For Ba2NbBiO6 (P4/mmm), the aim was to find the pressure at which the mean nearest-neighbour distance reaches 2.273 Å, to within 0.003 Å. The calculations were made with PBE in VASP 6.6.1. Please keep in mind that the runs are restricted to 0, 4, 8, 12 and 16 GPa.

The calculation at 4 GPa, the first of the series, gave 2.252 Å. It is known that pressure usually brings the atoms closer together. As the value was too low, the next run used 0 GPa, and the result was 2.271 Å. With this result the target is met within the tolerance, after two runs.